Our task is to find a crystal. It should have a mean nearest-neighbour distance of 2.93 Å, within 0.02 Å. The candidates are 13 crystals of space group Cm that contain selenium, and we calculate them one by one with PET-OMAD-S in UPET 0.3.1.

The table below lists the mean atomic mass of every candidate. These values are already known.

```
candidate,mean atomic mass (u)
Zn2Cd3Se3S2,77
Mg2GeSe2O2,44
Ge3Sn3Te3SeS2,92
Hg4TeSe2S,140
Cd6TeSe3S2,92
MgZn2CdSeS3,55
Bi3SbTe3Se3,137
Mg4Te2SeS,58
Mg5TeSeS3,42
CdPb4Te2Se3,143
Mg2TeSe,64
Al2Ga2Se5S,62
GaAgTeSe,96
```

For crystals of space group Cm that contain selenium, a higher mean atomic mass mostly goes with a larger mean nearest-neighbour distance. Earlier results show this. It helps us pick the next candidate.

The first candidate is MgZn2CdSeS3. Its mean nearest-neighbour distance comes out as 2.39 Å. This falls short of the target. Next we look for a higher mean atomic mass. We take Bi3SbTe3Se3, whose mean atomic mass is 137 u. It yields 2.93 Å. This crystal fits. The search is over.